### Selection of a crystal with a target band gap from crystals that contain antimony

Calculations with TPSS in VASP were performed for one candidate at a time, in order to identify among 11 crystals that contain antimony one whose band gap is 1.407 eV, within 0.040 eV. Prior to these calculations, the structures were relaxed with r2SCAN. The candidates are listed below together with their known mean atomic mass.

```
candidate          mean atomic mass (u)
Al5InSbAs5 (Pm)                      62
Mg3Sb2 (Pn-3m)                       63
Al2In5Sb2P5 (R3m)                    73
In7Sb3P4 (R3m)                       92
Al8SbAs7 (Pm)                        54
Al5Ga3Sb3As5 (Cm)                    68
AlIn6Sb2As5 (Cm)                     95
Al2B3Sb5 (C2)                        70
V2Fe2BiSb (P-4m2)                    91
MgZnGeSb2 (P-6m2)                    81
Al5Ga3Sb2As6 (Cm)                    65
```

Earlier results for crystals that contain antimony show that those with a higher mean atomic mass mostly have a smaller band gap. This relation was used to guide the choice of candidates. The search was begun with Al5Ga3Sb3As5, for which 0.416 eV was obtained. Too low a result led to the choice of a crystal with a lower mean atomic mass, namely Al8SbAs7 (54 u), which yielded 1.402 eV. This crystal was therefore identified as the one sought, after two runs.